The task is to find, among 15 crystals that contain nickel, a crystal with a density of 9.278 g/cm³, to within 0.300 g/cm³. Each candidate is calculated separately with MACE-MPA-0 in MACE 0.3.16. Each candidate comes with a known mean atomic mass, as listed here.

| candidate | structure | mean atomic mass (u) |
|---|---|---|
| CrFe2CoNi8 | P4/mmm | 58 |
| Al6CoNiRu | P3m1 | 42 |
| FeNi4Pd2Pt | P4mm | 87 |
| Fe3Co2Ni | P2/m | 57 |
| Ni2CuIr | I4/mmm | 93 |
| FeNiRuSi6 | Imm2 | 43 |
| FeCo3Ni6Ru2 | Cm | 66 |
| NiPt5SiGe3 | Amm2 | 128 |
| LiNi3C | Pm-3m | 39 |
| Fe3Ni2Ir4Si3 | P-3m1 | 95 |
| ScV2Ni2N5 | Cmmm | 33 |
| ZnNi12Ge3 | Im-3m | 62 |
| MnFeNi5Pt | Pmmm | 75 |
| NiSbO3 | R3c | 46 |
| NiMoSi | half-Heusler | 61 |

We can make use of earlier results for crystals that contain nickel. In those, the mean atomic mass and the density mostly rise together, so a higher mean atomic mass points to a higher density.

1. The search opens with NiMoSi, whose density turns out to be 6.937 g/cm³.
2. Too low. To bring the value up, we move to a higher mean atomic mass. The next candidate is MnFeNi5Pt with 75 u, and it gives 10.351 g/cm³.
3. Drawing a straight line through the last two results, we expect the target near a mean atomic mass of 71 u. The closest remaining candidate is FeCo3Ni6Ru2 at 66 u, and it gives 9.374 g/cm³.

We are now within the tolerance, so this is the crystal the search was meant to find.